For Mg2ZnCdTe4 (Cm), I want the biaxial strain in the (001) plane that puts the density at 4.74 g/cm³, within 0.01 g/cm³. The runs use r2SCAN in VASP. I could only run the calculations at -1.5, 0, +1.5 and +3 %.

Starting at 0 %, I get 4.67 g/cm³.

The last result was too low. Since stretching a crystal usually lowers its density, the target lies toward -1.5 %, and that run gave 4.73 g/cm³.

This is within the tolerance, so I stopped after two runs.